## The elastic constant C33 of crystals of space group P-4m2 that contain antimony and the search for a target value

Which of 10 crystals of space group P-4m2 that contain antimony has an elastic constant C33 of 47 GPa, within 2 GPa? To answer this, the elastic constant C33 was calculated one candidate at a time using SevenNet-l3i5 in SevenNet 0.13.0.

The following table summarises the formation energy of each candidate as known from earlier calculations.

| candidate | formation energy (eV/atom) |
|---|---|
| GaInSb2 | -0.1229 |
| Ga4BiSb3 | -0.0852 |
| AlGa3Sb2As2 | -0.2322 |
| Al2SbP | -0.3410 |
| Al2SbAs | -0.3023 |
| In6SbAs2P3 | -0.2076 |
| TiAlSb2 | -0.0267 |
| In2SbAs | -0.1643 |
| Ga2SbAs | -0.2190 |
| In2SbP | -0.1580 |

Among crystals of space group P-4m2 that contain antimony, previous results suggest that when the formation energy is higher, the elastic constant C33 is mostly lower, so this relation was used to select candidates.

The first calculation was done for Al2SbP, and the result is 91 GPa.

Since the result is too high, I chose a crystal with a higher formation energy next, namely Ga4BiSb3 (-0.0852 eV/atom), and it gives 41 GPa.

Drawing a straight line through the last two results, the target would be reached at a formation energy of about -0.1159 eV/atom, so the nearest remaining candidate, GaInSb2 (-0.1229 eV/atom), was calculated next and gives 46 GPa.

That is within the tolerance, which identifies this crystal as the one being searched for.